### Locating a target band gap among crystals that contain oxygen

Which of 9 crystals that contain oxygen has a band gap of 5.0 eV, within 0.2 eV? The band gap is calculated with PBE in the unnamed code for one candidate at a time.

Previous calculations provide the shortest interatomic distance for all candidates.

```
candidate                  shortest distance (Å)
SiO2 (P3_121)                              1.625
SiO2 (P3_221)                              1.626
TeO2 (P2_12_12_1)                          1.907
BaSnO3 (cubic perovskite)                  2.088
Ag2O (Pn-3m)                               2.084
MnO (rock salt)                            2.219
LiCrO2 (R-3m)                              2.010
HgO (zinc blende)                          2.292
SrO (rock salt)                            2.597
```

For crystals that contain oxygen, previous results indicate that the band gap is mostly smaller where the shortest interatomic distance is larger. The search uses this to select candidates.

Ag2O is taken first, with a result of 0.0 eV.

Too low a result calls for a smaller shortest interatomic distance. The choice falls on SiO2 (P3_221), whose shortest interatomic distance is 1.626 Å, and it gives 5.7 eV.

Since the value is too high, TeO2 is chosen next for its larger shortest interatomic distance of 1.907 Å. It yields 2.9 eV.

After three runs, the search closes without a crystal of the required kind. The rule applied throughout, together with the values obtained, points to a shortest interatomic distance between 1.626 Å and 1.907 Å, yet no remaining candidate lies in that range. Of the computed crystals, SiO2 (P3_221) comes nearest, with 5.7 eV.